This study identifies, by calculation, the biaxial strain in the (111) plane required for the density of Li2Se (antifluorite) to equal 2.85 g/cm³ within 0.01 g/cm³. All runs use PET-OMat-S as implemented in UPET. No settings other than -2, -1, 0, +1 and +2 % were included in the calculations.

A first run is performed at +1 % and gives 2.81 g/cm³. The result to date is too low. It is established that stretching a crystal usually lowers its density, so the search continues with -1 %, for which a value of 2.90 g/cm³ is obtained. From a linear estimate through the last two points, the target should lie at roughly +0.1 %. At 0 %, the closest available setting, we obtain 2.86 g/cm³. This value meets the target within the tolerance, and no further calculations are required.